Using MACE-MPA-0 in MACE, I calculate the formation energy of 13 crystals that contain lithium one at a time until one gives -1.6886 eV/atom within 0.0800 eV/atom. From earlier calculations, I already have the volume per atom for every candidate:

| candidate | structure | volume per atom (Å³) |
|---|---|---|
| CaLiNbPbO6 | F-43m | 14.1 |
| NaLiTiCu2Se4 | P-42m | 24.3 |
| LiHgO | P4/mmm | 13.7 |
| LiAuS | Fddd | 19.7 |
| LiTi2SbO6 | R3 | 11.9 |
| KLi3Nb4O12 | R3 | 12.0 |
| NaLiCu2O2 | Immm | 14.1 |
| Li2ScRhO4 | P-3m1 | 12.6 |
| LiAuO | Fddd | 13.2 |
| Cs4NaLi3Si2O8 | P1 | 17.5 |
| LiGa2Cd | P2/m | 18.5 |
| Li2AuP | P6_3/mmc | 15.6 |
| LiGaS2 | P3m1 | 20.7 |

I chose candidates with this in mind: among crystals that contain lithium, earlier results show that the formation energy is mostly higher where the volume per atom is larger.

Starting with LiHgO, I obtain a formation energy of -0.9236 eV/atom.

That is too high, so I take a crystal with a smaller volume per atom next: LiTi2SbO6, with 11.9 Å³. It gives -2.5717 eV/atom.

A straight line through the last two results puts the target at a volume per atom of about 12.9 Å³. Of the remaining candidates, LiAuO comes nearest (13.2 Å³), and it gives -1.0044 eV/atom.

The last two results, joined by a straight line, suggest a volume per atom of about 12.6 Å³. I take Li2ScRhO4 (12.6 Å³) as the nearest candidate left and get -2.0906 eV/atom.

I am ending the search without a match. From the results so far and the rule that guided the search, the crystal I want should have a volume per atom between 12.6 Å³ and 13.2 Å³, but none of the untried candidates falls in that range. The closest result was that of Li2ScRhO4, at -2.0906 eV/atom.